Here we want to know what biaxial strain in the (100) plane brings the maximum zone-centre phonon frequency without LO shift of BeCl2 (Ibam) to 679 cm⁻¹, within a tolerance of 1 cm⁻¹. Each step is a calculation with r2SCAN+D3(BJ) using VASP. You cannot pick any value you like here. Runs are possible at -2, -1, 0, +1 and +2 %, and at no other settings.

Starting at 0 %, the result is 693 cm⁻¹. Too high so far. One run is not enough to tell the direction, so the next calculation is at −1 %, giving 700 cm⁻¹. Next, we draw a straight line through the last two points. It meets the target near +2.0 %, so we run at +2 %, the closest setting, and get 679 cm⁻¹. Since this lies within the tolerance, no further runs are needed.

Here is a summary of all the runs, arranged in the order in which they were performed.

| strain (%) | max. phonon at Γ, no LO shift (cm⁻¹) |
|---|---|
| 0 | 693 |
| −1 | 700 |
| 2 | 679 |